This search examines 14 crystals that contain aluminium for a band gap of 0.96 eV, with a tolerance of 0.20 eV. Each candidate is calculated individually with LDA, using VASP. The mean nearest-neighbour distance of each candidate is known from earlier calculations and is listed below.

```json
[
  {"candidate": "AlGa4As5 (R3m)", "mean nearest-neighbour distance (Å)": 2.431},
  {"candidate": "Cs2NaAlF6 (Fm-3m)", "mean nearest-neighbour distance (Å)": 2.108},
  {"candidate": "Sc2AlIn2N5 (R3m)", "mean nearest-neighbour distance (Å)": 2.197},
  {"candidate": "Al3InN4 (Pm-3m)", "mean nearest-neighbour distance (Å)": 2.112},
  {"candidate": "LuAl2GaO6 (R3)", "mean nearest-neighbour distance (Å)": 1.914},
  {"candidate": "Al3In2As5 (R3m)", "mean nearest-neighbour distance (Å)": 2.483},
  {"candidate": "Cr2AlBi (P2_1)", "mean nearest-neighbour distance (Å)": 2.525},
  {"candidate": "NaAlO2 (R-3m)", "mean nearest-neighbour distance (Å)": 2.018},
  {"candidate": "NaZn2Al2 (I4/mmm)", "mean nearest-neighbour distance (Å)": 2.669},
  {"candidate": "Al8Cu3Ru (C222)", "mean nearest-neighbour distance (Å)": 2.500},
  {"candidate": "Al2GaAs3 (P3m1)", "mean nearest-neighbour distance (Å)": 2.437},
  {"candidate": "Ti3AlCu2 (Pmmn)", "mean nearest-neighbour distance (Å)": 2.575},
  {"candidate": "AlAu2Sn (P-6m2)", "mean nearest-neighbour distance (Å)": 2.694},
  {"candidate": "Al2Ga3As2N3 (R3m)", "mean nearest-neighbour distance (Å)": 2.048}
]
```

For crystals that contain aluminium, earlier results indicate that the band gap is mostly smaller where the mean nearest-neighbour distance is larger. This trend is used to choose the next candidate.

Starting with Cr2AlBi, one obtains a band gap of 0.00 eV. This is too low, so a crystal with a smaller mean nearest-neighbour distance is taken next. The choice is Al2GaAs3, with a mean nearest-neighbour distance of 2.437 Å, and it gives 1.09 eV. Accordingly, this is the crystal sought, and the search is concluded.